At which biaxial strain in the (0001) plane does the strain normal to the plane of SiC (P6_3mc) reach 0.18 % within 0.04 %? Determined by calculations with PET-OMat-S in UPET. The available settings are limited to -2, -1, +1 and +2 %.

The first run, at +1 %, gives -0.18 %.

-1 % comes next, because the value is too low and a crystal that is stretched in a plane usually gets thinner across it. It yields 0.20 %.

The search is complete after two runs, as this result lies within tolerance.

Interpolating between runs gives about -0.89 % for exactly 0.18 %.